Our goal was a mean nearest-neighbour distance of 1.257 Å, within 0.001 Å, for CaH2O2 (P-3m1). The question was which biaxial strain in the (0001) plane gave this, and we found out by calculation with r2SCAN+D4 in VASP 6.6.1. We restricted ourselves to 0, +1.5, +3 and +4.5 %, because no calculations could be carried out at any other setting.

Our first run was at 0 %. It gave 1.246 Å. We were too low at this stage. Since stretching a crystal usually moves its atoms apart, we moved to +1.5 %, on the side that should correct this. That run gave 1.249 Å. We drew a straight line through the last two results. It crossed the target at about +5.5 %, so we ran the nearest available setting, +4.5 %, and got 1.257 Å. This result was within the tolerance. At +4.5 %, the value was 1.257 Å, close enough to 1.257 Å, after three runs.